The question is which of 8 crystals of space group Pmn2_1 has a band gap of 3.57 eV, within 0.10 eV. The band gap is calculated with PBE0@PBE in GPAW, one candidate at a time. The geometries come from a prior relaxation with PBEsol.

Each candidate's mean atomic mass is known beforehand and listed here.

```
candidate  mean atomic mass (u)
CdSO4                        35
CdTeO4                       51
CdSeO4                       43
AlInP2                       51
SiGeO4                       27
GeSnO4                       43
RbNaLi2O2                    26
GaInAsP                      73
```

Earlier results for crystals of space group Pmn2_1 point to a rule that holds for most of them: a higher mean atomic mass goes with a smaller band gap. The candidates were picked on that basis.

The search begins with SiGeO4, whose band gap is 5.62 eV.

That is too high, so the next candidate has a higher mean atomic mass: AlInP2, at 51 u. It gives 2.72 eV.

That is too low, so the next candidate has a lower mean atomic mass: GeSnO4, at 43 u. It gives 3.51 eV.

So this crystal is the one that was wanted, and no further candidates need to be checked.